# Setting the mean nearest-neighbour distance of BaZrAl2O6 (P2_1/c) through the choice of biaxial strain in the (001) plane

At which biaxial strain in the (001) plane does the mean nearest-neighbour distance of BaZrAl2O6 (P2_1/c) reach 1.867 Å, within 0.001 Å? PBEsol calculations in VASP 6.6.1 answer this. Only -2.4, -1.2, 0, +1.2 and +2.4 % are available as settings for the runs.

The run at 0 % comes first and returns 1.870 Å. The value so far is too high. Since stretching a crystal usually moves its atoms apart, the next setting is -1.2 %, which gives 1.867 Å. Done: -1.2 % gives 1.867 Å, within the tolerance.